The search covers 12 crystals of space group P4/mbm, with the aim of finding a mean nearest-neighbour distance of 1.87 Å (tolerance 0.04 Å). Candidates were calculated one after another with PBEsol in GPAW 26.7.0.

For all candidates, the mean atomic mass is already known and is given in the following table.

| candidate | mean atomic mass (u) |
|---|---|
| Li2Sn5 | 87 |
| RbAlF4 | 31 |
| K3SiH7 | 14 |
| SrNbO3 | 46 |
| NaNbO3 | 33 |
| Mn2Ga5 | 65 |
| Ga5W2 | 102 |
| Hf3C2 | 112 |
| Li2Ge5 | 54 |
| Na3SiH7 | 9 |
| WSe3 | 105 |
| Li2Pb5 | 150 |

For crystals of space group P4/mbm, earlier results indicate that the mean nearest-neighbour distance tends to be larger when the mean atomic mass is higher. This was used to select the next candidate.

The first candidate is Li2Pb5, with a mean nearest-neighbour distance of 3.12 Å. The result is too high. The next candidate, K3SiH7, has a lower mean atomic mass (14 u) and gives 2.01 Å. Since the value exceeds the target, Na3SiH7 was taken next because of its lower mean atomic mass of 9 u. The result is 1.89 Å. The result matches the target of 1.87 Å within the tolerance, so this is the crystal sought.